**The minimum direct gap of crystals of space group P-3m1: locating a target value**

This example searches among 9 crystals of space group P-3m1. The goal is a minimum direct gap of 1.3 eV, within 0.1 eV. Each run calculates one candidate with PBE in CP2K. Structure relaxation was done earlier, with PBE+D3(BJ).

The mean atomic mass is known in advance for each crystal. Here are the values.

| candidate | mean atomic mass (u) |
|---|---|
| ZrTe2O8 | 43.1 |
| Hf3SnSe8 | 107.2 |
| Mo2Se3S | 76.8 |
| MoTeSe | 100.8 |
| PtSn2S6 | 69.4 |
| ZrSn4Se10 | 90.4 |
| HfSb2H2O6 | 47.3 |
| TiSn2S6 | 53.1 |
| TiSb2H2O6 | 35.4 |

Among crystals of space group P-3m1, a higher mean atomic mass mostly goes with a smaller minimum direct gap. This is known from earlier results, and it guides our choice.

First we calculate Hf3SnSe8. This gives 1.0 eV.

The result lies below the target. So we turn to MoTeSe, which has a lower mean atomic mass of 100.8 u. Its value is 1.3 eV.

This crystal meets the target of 1.3 eV. We stop after two runs.